Calculations with RPBE in GPAW are used to determine the share of Na replaced by Li at which Na6MnCl8 (Fm-3m) reaches a band gap of 2.447 eV, allowing a deviation of 0.010 eV. The crystal structures used in these calculations had previously been relaxed with PBE. Calculations are available only at 0, 33.3, 66.7, 83.3 and 100 %, so the answer can be given only in terms of these settings.

The first setting tried is 66.7 %, which gives 2.547 eV. This value is above the target, and to find out which way to proceed a second run is made at 0 %, which gives 2.715 eV. This moved the value away from the target, and the search therefore turns to the other side, at 100 %, which yields 2.443 eV. The result is thus within the tolerance, which concludes the search after three runs. If one interpolates between the runs, exactly 2.447 eV is expected at about 98.7 %.

The runs described above are collected in the table below, in the order in which they were carried out.

\begin{tabular}{lr}
\hline
share replaced (\%) & band gap (eV) \\
\hline
66.7 & 2.547 \\
0 & 2.715 \\
100 & 2.443 \\
\hline
\end{tabular}